## Finding the pressure that gives TaSbO5 (I4mm) a chosen volume per atom

This section determines the pressure that brings the volume per atom of TaSbO5 (I4mm) to 16.9 Å³ within 0.2 Å³. The calculations use PET-MAD-S 1.6 in UPET 0.3.1. The calculations cover only the settings 0, 5, 10, 15 and 20 GPa.

The first run, at 5 GPa, gives 17.6 Å³.

The value so far is too high. Since pressure lowers the volume per atom, the next run moves to 15 GPa, which gives 16.4 Å³.

The last two runs, joined by a straight line, point to roughly 10.8 GPa. We choose 10 GPa, the nearest available setting, and find 16.9 Å³.

The value falls within the tolerance, which concludes the search.